# Target maximum atomic spin moment search across crystals that contain sodium

This search covers 9 crystals that contain sodium. The aim is a maximum atomic spin moment of 2.3 μB, within 0.1 μB, calculated with PBE in CP2K, one crystal after another. For each candidate, the density of states near the Fermi level is already known from earlier calculations. The table collects these values.

<table>
<tr><th>candidate</th><th>structure</th><th>DOS within 0.2 eV of the Fermi level (states/eV per atom)</th></tr>
<tr><td>NaNiO2</td><td>R-3m</td><td>0.540</td></tr>
<tr><td>NaVS2</td><td>P-3m1</td><td>1.074</td></tr>
<tr><td>Na2CoNiAs2</td><td>P-4m2</td><td>0.570</td></tr>
<tr><td>NaYVO4</td><td>I4mm</td><td>0.510</td></tr>
<tr><td>NaLuVO4</td><td>I4mm</td><td>0.520</td></tr>
<tr><td>NaLaRu2O6</td><td>I-42m</td><td>0.518</td></tr>
<tr><td>Na2Ti2Sb2O</td><td>I4/mmm</td><td>0.517</td></tr>
<tr><td>NaLaVO4</td><td>I4mm</td><td>0.505</td></tr>
<tr><td>NaLiMn2S4</td><td>Pm</td><td>0.541</td></tr>
</table>

Within crystals that contain sodium, earlier results show that a higher density of states near the Fermi level mostly means a larger maximum atomic spin moment. The search relies on this rule for these crystals only.

The calculation for Na2Ti2Sb2O, our first pick, gives 0.3 μB.

We need a higher value and turn to NaVS2, with a higher density of states near the Fermi level of 1.074 states/eV per atom. It returns 2.3 μB.

That settles it. This crystal is the one sought, found after two runs.